### Screening crystals that contain phosphorus for a target formation energy

The task is to find, among 16 crystals that contain phosphorus, one whose formation energy is -0.13 eV/atom within 0.03 eV/atom. Calculations use PBEsol in the unnamed code, one crystal at a time. The volume per atom of each candidate, known from earlier calculations:

| candidate | volume per atom (Å³) |
|---|---|
| SrVP2 (I4/mmm) | 18.9 |
| Mg2Ni3P (R-3m) | 12.5 |
| In3SbAsP (P3m1) | 29.3 |
| Ni4Bi3AsP4 (P1) | 16.9 |
| Mo3As2P (P-62c) | 15.3 |
| GaIn2As2P5 (R3m) | 22.8 |
| Al5AsP4 (Imm2) | 20.9 |
| Nb4As3P (C2) | 16.7 |
| Al2AsP (R-3m) | 17.0 |
| Ga2SbP (Pm) | 24.0 |
| Li2BiPO6 (R3) | 10.3 |
| Al3Sb2P (P3m1) | 26.1 |
| Si3GeSn2P8 (Pm) | 22.0 |
| Al3SbAsP (Cm) | 23.9 |
| In5As4P (Cm) | 27.6 |
| ZrZn4As2P2 (P4/mmm) | 19.2 |

Earlier results show a pattern for crystals that contain phosphorus. Those with a larger volume per atom mostly also have a higher formation energy, which guides the next pick.

The first candidate is Al3SbAsP. Its formation energy comes out at -0.35 eV/atom. Too low, so next is Al3Sb2P, with its larger volume per atom (26.1 Å³). It comes out at -0.20 eV/atom. A linear estimate gives a volume per atom of about 27.1 Å³. The closest remaining candidate is In5As4P, at 27.6 Å³, with -0.20 eV/atom. That is too low, so a crystal with a larger volume per atom is next: In3SbAsP, at 29.3 Å³. It gives -0.12 eV/atom. This is the crystal the search was for, and no further candidate is checked.